Search over biaxial strain in the (001) plane for a given density in Ga2InAs2P (Imm2)

For Ga2InAs2P (Imm2), the biaxial strain in the (001) plane that gives a density of 5.112 g/cm³, within 0.009 g/cm³, is sought here with PBEsol in VASP. The accessible settings are limited to -3, -2, -1 and 0 %, and no intermediate values can be run.

The search starts at -1 %, which gives 5.172 g/cm³. Physically, stretching a crystal usually lowers its density. The value so far being too high, the next run uses 0 % and produces 5.117 g/cm³. This meets the target of 5.112 g/cm³ within the tolerance, and no further runs are needed after two runs.